My goal was a mean nearest-neighbour distance of 2.028 Å for TiRuBi2O6 (C2/m), within 0.001 Å, by adjusting the pressure. I did the calculations in UPET 0.3.1 at the PET-OMat-S level. Runs are possible only at 0, 4, 8, 12 and 16 GPa.

My first run, at 4 GPa, gave 2.042 Å.

The value so far was too high. Since pressure usually brings the atoms closer together, I knew which side to go to, and the next run at 8 GPa gave 2.034 Å.

A straight line through the last two runs reaches the target at about 11.0 GPa. The nearest setting I could use was 12 GPa, and it gave 2.028 Å.

This meets the target of 2.028 Å within the tolerance, and I ended the search after three runs.